At what share of Mg replaced by Zn does the mean nearest-neighbour distance of MgI2 (CdI2 type) reach 2.85 Å within 0.01 Å? Runs with rev-vdW-DF2 in VASP settle this. Calculations are available only at 0, 25, 50, 75 and 100 %, so the answer must be chosen from these settings.

In the first run, at 0 %, the value obtained is 2.93 Å. The value from the first run, made at a limiting setting, exceeds the target. The search therefore continues on the only side left, where 25 % gives 2.90 Å. A straight line through the last two runs reaches the target near 67 %. The nearest available setting, 75 %, gives 2.87 Å. The change was in the right direction yet fell short, and 100 % is tried next, with 2.85 Å as the result. This meets the target of 2.85 Å within the tolerance, and no further runs are needed.

A complete list of the runs, in the order they were made, appears in the table below.

| share replaced (%) | mean nearest-neighbour distance (Å) |
|---|---|
| 0 | 2.93 |
| 25 | 2.90 |
| 75 | 2.87 |
| 100 | 2.85 |